Candidates for a given mean nearest-neighbour distance from crystals of the CsCl type

This search covers 11 crystals of the CsCl type. The target is a mean nearest-neighbour distance of 3.3806 Å, within 0.0300 Å. PBEsol calculations in GPAW are run for one candidate at a time. The known mean atomic mass of each candidate is given in the following table.

| candidate | mean atomic mass (u) |
|---|---|
| TlBi | 206.7 |
| FePd | 81.1 |
| PdSn | 112.6 |
| SnPb | 163.0 |
| NiRu | 79.9 |
| MnAl | 41.0 |
| NbAu | 144.9 |
| FeNi | 57.3 |
| FePt | 125.5 |
| CoMo | 77.4 |
| AlPt | 111.0 |

Within crystals of the CsCl type, the mean atomic masses and mean nearest-neighbour distances from earlier results mostly rise together. A higher mean atomic mass thus points to a larger mean nearest-neighbour distance. This guides which candidate is tried next.

Candidate one is FeNi. Its calculated mean nearest-neighbour distance is 2.4370 Å. The value is below the target. The next candidate needs a higher mean atomic mass. TlBi has 206.7 u and gives 3.3622 Å. This is the crystal that was looked for. No further candidates need to be checked.